We seek the pressure for which the transverse speed of sound of BN (zinc blende) equals 10.58 km/s within 0.01 km/s. The calculations are done with PBEsol using VASP 6.6.1. Only the settings 0, 5, 10 and 20 GPa were available for the runs.

Run one is at 0 GPa, with a result of 10.54 km/s.

Since the first setting lies at one end of the range, a result that is too low leaves only one side open. The search moves to 10 GPa. This run gives 10.63 km/s.

A linear estimate from the last two points puts the target near 4.4 GPa. We run at 5 GPa, the closest setting available. The result is 10.58 km/s.

The result is within the tolerance. No further runs are needed.